Pressure and the volume per atom of C (diamond)

Calculations with PBEsol in VASP are used to identify the pressure that brings the volume per atom of C (diamond) to 5.517 Å³, within 0.007 Å³. Only the settings 0, 3, 6, 9 and 12 GPa are accessible to calculation.

The starting point is 0 GPa, which gives 5.624 Å³.

It is known that pressure lowers the volume per atom. As the value at this stage is too high, the search proceeds to 3 GPa, which gives 5.587 Å³.

According to a linear estimate from the last two runs, the target lies at about 8.7 GPa. The calculation is carried out at 9 GPa, the nearest available setting, and produces 5.517 Å³.

This value lies within the tolerance, and the search concludes.

For reference, the runs are tabulated below in the order of their execution.

```
pressure (GPa)  volume per atom (Å³)
0                              5.624
3                              5.587
9                              5.517
```